Among 16 crystals of space group Imm2 that contain oxygen, a crystal is sought whose bulk modulus is 103 GPa, to within 8 GPa. For this purpose the bulk modulus is calculated candidate by candidate with PBEsol using VASP.

For each candidate, the formation energy has already been calculated. The values are given below.

```
candidate     formation energy (eV/atom)
Ta2AlRhO8                          -2.51
SiSnC2O8                           -1.61
SrSc2TiO6                          -3.31
Na2LiN3O6                          -0.96
HfSiGeSnO8                         -2.39
BaSc2TiO6                          -3.28
CsRbO2                             -1.10
Na3P2NO6                           -1.50
MgSiO3                             -2.73
MgZnAl2Ga2O8                       -2.49
Mg2Zn3O5                           -1.97
Si2GeSnO8                          -2.20
Si2N2O                             -1.74
Na3PN2O6                           -1.22
BaSrCa2Sb2O                        -1.64
ZnSiO3                             -2.20
```

The selection makes use of the observation, from earlier results for crystals of space group Imm2 that contain oxygen, that a higher formation energy is mostly accompanied by a lower bulk modulus. The first candidate is Si2GeSnO8, for which a bulk modulus of 237 GPa is obtained. This result is too high, so a crystal with a higher formation energy is taken next: Na2LiN3O6, with a formation energy of -0.96 eV/atom. It gives 30 GPa. If the last two results are joined by a straight line, the target corresponds to a formation energy of about -1.40 eV/atom. Among the remaining crystals, Na3P2NO6, at -1.50 eV/atom, lies nearest. It yields 23 GPa. Against the expectation from the rule of thumb, the value for Na3P2NO6 lies further from the target. It follows that the formation energy is not all that matters, and further candidates are examined. To raise the result, a crystal with a lower formation energy is required, and Mg2Zn3O5, with -1.97 eV/atom, is selected. It gives 135 GPa. A straight line through the last two points meets the target at a formation energy of about -1.84 eV/atom. The candidate nearest to this among those left is Si2N2O (-1.74 eV/atom), which gives 115 GPa. A linear estimate from the last two results puts the target at a formation energy of about -1.60 eV/atom. The closest remaining candidate is SiSnC2O8 (-1.61 eV/atom), for which 98 GPa is obtained. This crystal is therefore the one that was sought, and the search ends.